For BN (P6_3/mmc), the aim is to find the strain along [1-100] under uniaxial stress at which the mean nearest-neighbour distance comes to 1.408 Å within 0.002 Å. Calculations with LDA, carried out in GPAW 26.7.0, settle the matter. Only the settings -3, -2, -1 and 0 % are open to calculation, which means that the value in question has to be located within this fixed set.

The search opens with a run at 0 %, which gives 1.437 Å. It is known that stretching a crystal usually moves its atoms apart. With the current value too high, this fixes the side on which the search must continue, and the run with −1 % returned 1.426 Å. A straight line through the last two runs reaches the target at about −2.6 %. The nearest available setting is −3 %, which gives 1.407 Å. This meets the target 1.408 Å within the tolerance, which concludes the search after three runs.